To determine the biaxial strain in the (0001) plane at which WMoSe2S2 (P-6m2) attains a band gap of 1.736 eV, within 0.010 eV, a series of PBE0@PBE calculations was carried out in GPAW 26.7.0. The atomic positions and cell shapes had been optimized beforehand with PBE+D3(BJ). Calculations are available only at -0.75, 0, +0.75 and +1.5 %, so the search is confined to these settings.

The first calculation, at 0 %, gives 1.916 eV. The result lies above the target. To find out which way to go, a further run at +0.75 % was performed, which gives 1.903 eV. The previous step fell short of the target, so the setting was taken further, to +1.5 %, where the value is 1.738 eV. This lies within the tolerance, and the search ended there.

All runs mentioned in the preceding account are summarized below in their original order.

```
strain (%)  band gap (eV)
0                   1.916
0.75                1.903
1.5                 1.738
```